### Search for the biaxial strain in the (001) plane that yields a specified density in ZrO2 (P4_2/mnm)

For ZrO2 (P4_2/mnm), the biaxial strain in the (001) plane is sought at which a density of 5.47 g/cm³ is obtained, with a tolerance of 0.01 g/cm³. All runs were carried out with PBEsol in Quantum ESPRESSO. The settings accessible to the calculations are restricted to -2.25, -1.5, -0.75 and 0 %.

The first calculation, at 0 %, gives 5.36 g/cm³. The last value was found to be too low. This points to the side of -1.5 %, because stretching a crystal usually lowers its density, and a value of 5.47 g/cm³ was obtained with that setting. Since the deviation from 5.47 g/cm³ is within the tolerance, this setting was accepted and the search was terminated after two runs.